The question here is at which thickness of a film with (010) faces the mean nearest-neighbour distance of Ni3Sn3Bi (Cm) reaches 2.564 Å, to within 0.002 Å. We answer it with PBEsol calculations in the unnamed code. The set of possible runs is fixed: 4.1, 6.1, 8.2 and 10.2 Å.

A first calculation at 4.1 Å yields 2.524 Å. With the first run at the end of the available range and its result too low, the search can only move one way. Next is 6.1 Å, which gives 2.550 Å. That was a move in the right direction, though not far enough, so we go on to 8.2 Å, which gives 2.557 Å. The result moved towards the target without reaching it, so 10.2 Å, further along, is next. It yields 2.563 Å. This meets the target of 2.564 Å within the tolerance, so no further runs are needed.